Target: a density of 1.356 g/cm³ for H11C19 (P2_1/c), within 0.007 g/cm³, reached by adjusting the pressure. Method: rVV10, in VASP. Within this protocol, a run can be made at each of 0, 0.5, 1 and 2 GPa, and at no setting outside this list.

A first calculation at 1 GPa returns 1.394 g/cm³. The value so far is too high. Since pressure raises the density, the next run moves to 0.5 GPa, which gives 1.354 g/cm³. The deviation from the target is now within the tolerance. The search therefore ends after two runs. An exact value of 1.356 g/cm³ would, by interpolation, lie at about 0.525 GPa.